The task is to find the strain along [001] under uniaxial stress that brings the transverse strain of Pb2TeSe (P4mm) to 0.09 %, within 0.01 %. Each run is an r2SCAN calculation in VASP 6.6.1. Only the settings -1, -0.5, +0.5 and +1 % are open to us.

The first run, at +1 %, gives −0.11 %.

So far the value is too low. We know that a crystal that is stretched in one direction usually shrinks across it. The search therefore moves to +0.5 %. The result is −0.06 %.

Fitting a straight line to the last two runs gives about −1.00 %. So the next run is at −1 %. It gives 0.09 %.

The result is close enough to 0.09 %. The search is complete after three runs.